## Exercise: screening crystals that contain scandium by band gap

Among 12 crystals that contain scandium, one with a band gap of 3.794 eV, within 0.100 eV, is to be found. Candidates are calculated one by one with PBE in the unnamed plane-wave code. The table below lists the mean nearest-neighbour distance for each candidate, taken from earlier calculations.

| candidate | structure | mean nearest-neighbour distance (Å) |
|---|---|---|
| ScAlGa2O6 | R3 | 1.937 |
| ScIn5N6 | Pmm2 | 2.158 |
| ScPb2SbO6 | Fm-3m | 2.188 |
| ScInN2 | Imma | 2.278 |
| ScBi3Se2O4 | Amm2 | 2.388 |
| Sc2SnPbO6 | P4/mmm | 2.194 |
| Y2ScInN4 | I4/mmm | 2.331 |
| ScInO3 | P-3m1 | 2.142 |
| ScAlIn2O6 | P-6m2 | 2.021 |
| YSc2Al2GaN6 | C2 | 2.102 |
| ScGaO3 | Cm | 1.941 |
| ScC | rock salt | 2.341 |

Among crystals that contain scandium, a larger mean nearest-neighbour distance mostly goes with a smaller band gap, according to earlier results. This helps us choose the next candidate. The first candidate is Sc2SnPbO6, and its band gap comes out as 0.000 eV. Too low. We therefore choose ScAlGa2O6, whose mean nearest-neighbour distance is smaller (1.937 Å), and find 3.727 eV. The result fits the target of 3.794 eV, so this is the crystal we wanted. In all, the search took two runs.